Which of 13 crystals that contain tellurium has a density of 5.422 g/cm³, within 0.060 g/cm³? The density is computed one candidate at a time with PET-OMat-S+D3(BJ) in UPET.

For all candidates the mean atomic mass is known already:

```
candidate      structure  mean atomic mass (u)
BeTe                R-3m                 68.31
Ga8Te4SeS3          P3m1                 77.71
GaTe               P-6m2                 98.66
In2TeSe             P3m1                109.05
Sb2TeSe2             R3m                105.81
MgCd6Hg5Te6S6       P31m                110.82
Cd8Te7Se            Pmm2                116.97
Ga4TeSe2S            R3m                 74.56
Zn2TeSe               Pm                 84.33
Zn4Te2SeS           Amm2                 78.47
ScAsTeSe2            R3m                 81.08
Sb4Te5Se              Cm                120.40
CdHg4Te5           I-4m2                155.28
```

Among crystals that contain tellurium, those with a higher mean atomic mass have mostly had a higher density in earlier results. That guides which candidate to try.

The first candidate is Sb4Te5Se, with a density of 6.479 g/cm³. Since the value is too high, the next candidate is ScAsTeSe2, whose mean atomic mass is lower (81.08 u). Result: 5.607 g/cm³. Linear estimate: the target sits at a mean atomic mass near 72.74 u. Of the remaining candidates, Ga4TeSe2S (74.56 u) is closest, giving 4.967 g/cm³. A linear estimate from the last two points gives a mean atomic mass of about 79.20 u. Zn4Te2SeS (78.47 u) is nearest and gives 5.317 g/cm³. Result: nothing found. To reach 5.422 g/cm³, the crystal would need a mean atomic mass in the range 78.47 u to 81.08 u, judging by the runs so far and the search rule. None of the candidates not yet tried lies there. The closest was Zn4Te2SeS, with 5.317 g/cm³.